On the mean nearest-neighbour distance of crystals that contain tin and the search for a target value

To identify which of 11 crystals that contain tin has a mean nearest-neighbour distance of 2.768 Å within 0.040 Å, we compute the mean nearest-neighbour distance of individual candidates sequentially with MACE-MPA-0 in MACE 0.3.16.

The candidates and their known mean atomic mass are listed as follows.

| candidate | structure | mean atomic mass (u) |
|---|---|---|
| LiAgSn2 | P-3m1 | 88.06 |
| Si4GeSnO12 | C2 | 27.54 |
| Ge7SnSe4S4 | Cmmm | 66.95 |
| ZrSi2SnO8 | Pm | 32.84 |
| Zn3SnO4 | P4/mmm | 47.36 |
| CsSnPbCl5 | Fmmm | 79.51 |
| NbSnPb2O6 | I4/m | 72.20 |
| La8Sn5Pb | I-4 | 136.57 |
| Mg2HfSnO6 | R3 | 44.18 |
| SnSb2Te2S2 | I-4m2 | 97.36 |
| Ge3Sn3N8 | R-3m | 49.01 |

Within crystals that contain tin, a higher mean atomic mass has mostly been found together with a larger mean nearest-neighbour distance in previous results, and this observation informs which candidate is examined next. For the first candidate, Ge3Sn3N8, the calculation yields 1.998 Å. With the result too low, SnSb2Te2S2 is selected for its higher mean atomic mass (97.36 u). Its calculated value is 2.870 Å. From a straight line through the last two results, a mean atomic mass of about 91.70 u is expected to meet the target. The remaining candidate nearest to this is LiAgSn2, at 88.06 u, giving 2.778 Å. The calculated value for LiAgSn2, 2.778 Å, fulfils the target of 2.768 Å, ending the search after three runs.